# Finding the strain along [110] under uniaxial stress that gives AlP (zinc blende) a target mean nearest-neighbour distance

The task is to find the strain along [110] under uniaxial stress that gives AlP (zinc blende) a mean nearest-neighbour distance of 2.3579 Å, to within 0.0006 Å. The runs use PET-OMAD-S in UPET 0.3.1. Calculations are available only at the following settings: -1.6, -0.8, 0, +0.8 and +1.6 %.

The search begins at 0 %, with a result of 2.3688 Å.

So far the result is too high. It is known that stretching a crystal usually moves its atoms apart. The search therefore continues with -0.8 % and obtains 2.3631 Å.

The linear estimate from the last two runs is about -1.53 %. We take -1.6 %, the nearest setting available, and obtain 2.3579 Å.

That falls within the tolerance, which ends the search. It took three runs in total.